We want to know at which pressure the band gap of BaF2 (fluorite) comes to 7.36 eV, give or take 0.02 eV. The calculations were done with PBEsol+D3(BJ) in VASP 6.6.1. Keep in mind that we can run it at 0, 2.5, 5, 7.5 and 10 GPa, and at no other setting.

The first run was at 0 GPa, with a result of 6.91 eV.

Next comes 2.5 GPa, with a result of 7.05 eV. The reason for this choice is that the first run, at an end of the available settings, gave a value that was too low, which leaves only one side open.

A linear estimate from the last two runs gives about 8.0 GPa. The next run was therefore at 7.5 GPa, the nearest available setting, with a result of 7.27 eV.

Drawing a straight line through the last two results puts the target at roughly 9.5 GPa. The closest setting I could use was 10 GPa, and it gave 7.36 eV.

That meets the target within the tolerance, so there was no need to go further. In all, the search used four runs.